### Finding the share of Ga replaced by Al that gives Ga2TeS2 (I4_1md) a target formation energy

This search looks for the share of Ga replaced by Al at which Ga2TeS2 (I4_1md) reaches a formation energy of -0.69 eV/atom, within 0.02 eV/atom. I ran the calculations with HSE06 in VASP 6.6.1. I can only run calculations at the following settings: 0, 25, 50, 75 and 100 %.

I started at 25 % and obtained -0.76 eV/atom. With the value too low and only one run done, I chose 0 % as a probe. It gave -0.68 eV/atom. The result lies within the tolerance of the target, so no further runs are needed. Interpolating between the runs, exactly -0.69 eV/atom would be reached at about 3.1 %.